For ZrHfAl4C5 (R3m), the question is which biaxial strain in the (0001) plane brings the in-plane stress to 7.830 GPa, within 0.900 GPa. This is answered by calculations with PET-OMat-S in UPET 0.3.1. Runs are limited to -2.4, -1.2, +1.2 and +2.4 %, and no intermediate settings are available.

The initial calculation at +2.4 % yields 9.757 GPa. Physically, more stretching needs more tensile stress. As the value so far is too high, the next run was made with +1.2 %, which yields 5.132 GPa. None of the available settings gives a result within the tolerance of the target value. The target, 7.830 GPa, lies between the results for +1.2 % and +2.4 %, which are adjacent settings. The closest result is 9.757 GPa, for +2.4 %, and a straight line between the two results meets the target at about +1.9 %.